Locating a target lattice parameter c for CdSnO2 (Cm) by varying the share of Cd replaced by Zn

We seek the share of Cd replaced by Zn at which CdSnO2 (Cm) attains a lattice parameter c of 5.3767 Å, within 0.0200 Å, using PBEsol calculations in VASP 6.6.1. Calculations are, however, available only at 0, 33.3, 66.7 and 100 %, so the answer must be drawn from these settings alone.

Starting at 100 %, one obtains 5.1843 Å. At the extreme setting tried first, the value came out too low. This leaves only the settings on one side of it, and of these 66.7 % is the next to be tried, yielding 5.2832 Å. Taking the last two results to lie on a straight line gives an estimate of about 35 %, and the run is made at the nearest available setting, 33.3 %. It gives 5.3863 Å. This falls within the tolerance, and the search concludes after three runs.